Crystals that contain copper: search for a given maximum zone-centre phonon frequency without LO shift

To find which of 9 crystals that contain copper reaches a maximum zone-centre phonon frequency without LO shift of 209 cm⁻¹ within 20 cm⁻¹, we ran PET-OMat-S calculations in UPET 0.3.1, one candidate at a time. The table below gives the known mean atomic mass of each candidate.

| candidate | structure | mean atomic mass (u) |
|---|---|---|
| MgCu2WO6 | R3 | 43 |
| CrIn2FeCu4 | R-3m | 74 |
| Ga2TlCuTe4 | I-42m | 115 |
| LiCdCu6 | P4/mmm | 63 |
| Al4CuRh | P4/mmm | 46 |
| CaCuSb | P6_3/mmc | 75 |
| In4CuAu | P4/mmm | 120 |
| CuGeP2 | I-42d | 50 |
| AlCuBrN | R3m | 46 |

We used a trend from earlier results for crystals that contain copper: those with a higher mean atomic mass mostly have a lower maximum zone-centre phonon frequency without LO shift.

For AlCuBrN, the first candidate, the result was 765 cm⁻¹. Too high. The next candidate, Ga2TlCuTe4, had a higher mean atomic mass of 115 u and came out at 166 cm⁻¹. Too low. The next candidate, CaCuSb, had a lower mean atomic mass of 75 u and came out at 207 cm⁻¹. The target was met by CaCuSb at 207 cm⁻¹.